# Identification of a crystal with a prescribed surface energy among films with (110) faces

To identify which of 10 films with (110) faces reaches a surface energy of 0.70 J/m² within 0.05 J/m², the surface energy is calculated candidate by candidate with r2SCAN as implemented in VASP.

The mean nearest-neighbour distance of each candidate, known from earlier calculations, is listed in the following table.

| candidate | crystal structure | film | mean nearest-neighbour distance (Å) |
|---|---|---|---|
| MgSnAs2(110) | I-42d | 6.5 Å | 2.58 |
| BAs(110) | zinc blende | 15.2 Å | 2.05 |
| TlI(110) | CsCl type | 11.9 Å | 3.53 |
| TiNbAl2Ru(110) | I4mm | 6.5 Å | 2.59 |
| HfTiCN(110) | P4/mmm | 6.6 Å | 2.16 |
| Ba2YNbO6(110) | Fm-3m | 6.0 Å | 2.11 |
| HfTiN2(110) | P4/mmm | 4.4 Å | 2.12 |
| BP(110) | zinc blende | 19.2 Å | 1.94 |
| VWGe4(110) | C2/m | 9.1 Å | 2.61 |
| AlSb(110) | zinc blende | 13.1 Å | 2.66 |

In earlier results for films with (110) faces, crystals with a larger mean nearest-neighbour distance were mostly found to have a lower surface energy, and this was taken into account in choosing the next candidate.

The search is begun with HfTiCN(110), giving 1.70 J/m².

To lower the result, a crystal with a larger mean nearest-neighbour distance is selected: AlSb(110) (2.66 Å). Its calculation yields 0.65 J/m².

The target of 0.70 J/m² is reached within the tolerance, and the search was completed after two runs with this crystal.